This entry records a search for the pressure at which ZrCdAu6Se6 (R3) attains a band gap of 0.723 eV to within 0.030 eV, using HSEsol in VASP. The geometries are taken from an earlier relaxation carried out with PBEsol. Calculations for this entry are available only at 0, 2, 4 and 6 GPa.

The search begins at 0 GPa, where the result is 1.119 eV.

Too high at the extreme setting, so the next run moves inward. At 4 GPa the result is 0.725 eV. This result lies within the tolerance, and the search ends.